Target Debye temperature in crystals that contain barium

We look for a Debye temperature of 542.5 K, within 10.0 K, among 11 crystals that contain barium. Each candidate gets its own SevenNet-0 calculation in SevenNet. We start from earlier calculations of the volume per atom. The table gives it for every candidate.

```
candidate	structure	volume per atom (Å³)
BaS	rock salt	33.723
BaSrHf2O6	Fm-3m	14.525
Ba2ZrSnO6	P4/mmm	15.051
Ba3Ti2SnO9	P-3m1	13.632
Ba2Pt3O8	R-3m	16.035
Ba3SiO	Pm-3m	32.572
Ba3Sr2CaO6	P-62m	19.056
Ba2GeTe3	P-3m1	37.606
Ba3VGa3Si2O14	P321	14.342
Ba2ScBiO6	P4/mmm	15.541
Ba4ZrSn3O12	Im-3m	14.858
```

Earlier results for crystals that contain barium show that a larger volume per atom mostly goes with a lower Debye temperature. This guides the choice among these candidates. First comes Ba2GeTe3. The calculated Debye temperature is 176.3 K. Since the result is too low, the next choice is Ba3Ti2SnO9, with a smaller volume per atom of 13.632 Å³. The calculation gives 535.8 K. This crystal meets the target. No further candidates are needed.